**Setting strain along [010] under uniaxial stress so that NbVW2 (P2/m) has the wanted uniaxial stress**

The aim is to find the strain along [010] under uniaxial stress at which NbVW2 (P2/m) has a uniaxial stress of 3.943 GPa, to within 0.500 GPa. The runs use PBE in CP2K. We can only run the calculations at -2.4, -1.2, +1.2 and +2.4 %.

First setting: -2.4 %. Result: -5.218 GPa. The value so far is too low. Since more stretching needs more tensile stress, we move to -1.2 %, which gives -2.381 GPa. A straight line through the last two runs reaches the target at about +1.5 %. The nearest available setting is +1.2 %, which gives 1.992 GPa. Following a straight line through the two latest results, the target should lie near +2.3 %. The run at +2.4 %, the nearest setting, gives 3.931 GPa. That result is close enough to the target of 3.943 GPa, and we stop after four runs.